### Which of the films with (110) faces that contain oxygen has the minimum direct gap we want

Here is how I searched the 14 films with (110) faces that contain oxygen for one with a minimum direct gap of 0.70 eV, to within 0.10 eV. Each minimum direct gap was calculated separately with r2SCAN in VASP 6.6.1. Earlier calculations give the mean nearest-neighbour distance for every candidate, and I have collected these in the following table.

\begin{tabular}{lrrr}
\hline
candidate & crystal structure & film & mean nearest-neighbour distance (Å) \\
\hline
PbO2(110) & rutile & 7.1 Å & 2.126 \\
NaNO2(110) & Imm2 & 5.9 Å & 1.539 \\
V2Zn2O7(110) & C2/m & 5.0 Å & 1.768 \\
SiGeO4(110) & C222\_1 & 14.9 Å & 1.638 \\
BaO2(110) & I4/mmm & 10.7 Å & 1.889 \\
HfSnO4(110) & I4\_1md & 9.7 Å & 2.008 \\
Zn3SO2(110) & Cmc2\_1 & 10.2 Å & 2.002 \\
Si2N2O(110) & Cmc2\_1 & 18.9 Å & 1.655 \\
NaSbO2(110) & C2/c & 9.2 Å & 2.049 \\
Zn2CdO3(110) & I4/mmm & 9.0 Å & 2.121 \\
LaVO4(110) & I4\_1/amd & 5.3 Å & 1.825 \\
HfSiO4(110) & I4\_1/amd & 7.0 Å & 1.715 \\
Ba2MgSO6(110) & Fm-3m & 8.2 Å & 1.943 \\
BiVO4(110) & I4\_1/amd & 7.7 Å & 1.818 \\
\hline
\end{tabular}

Since earlier results for films with (110) faces that contain oxygen show that a larger mean nearest-neighbour distance mostly comes with a smaller minimum direct gap, I let this guide the choice.

I started with Zn2CdO3(110), whose minimum direct gap came out at 1.43 eV. To bring the value down, the next candidate needed a larger mean nearest-neighbour distance, so I took PbO2(110) (2.126 Å), which gave 0.66 eV. That makes this crystal the one being looked for, and the search stops here.